This part of the data set records a search for the share of Ti replaced by Hf that brings the volume per atom of TiB2 (P6/mmm) to 9.625 Å³, to within 0.060 Å³, using calculations with PET-OMAD-S in UPET 0.3.1. The settings available for runs are 0, 25, 50, 75 and 100 %, and each run uses exactly one of them.

A first calculation at 25 % returns 8.759 Å³.

The result is too low, but one run cannot show which way the setting should change, so the next calculation is done at 0 %. It gives 8.374 Å³.

Drawing a straight line through the two most recent results puts the target at about 81 %. The closest setting that can be used is 75 %, which gives 9.435 Å³.

According to a linear estimate based on the last two runs, the target is reached at about 88 %. The nearest available setting is 100 %, where the result is 9.757 Å³.

No available setting gives a result within the tolerance of the target. The two neighbouring settings 75 % and 100 % bracket 9.625 Å³, and the closer of them, 100 %, gives 9.757 Å³. A straight line between their results would reach the target at about 90 %.

The runs described above are summarised in the table that follows, listed in the order in which they were run.

| share replaced (%) | volume per atom (Å³) |
|---|---|
| 25 | 8.759 |
| 0 | 8.374 |
| 75 | 9.435 |
| 100 | 9.757 |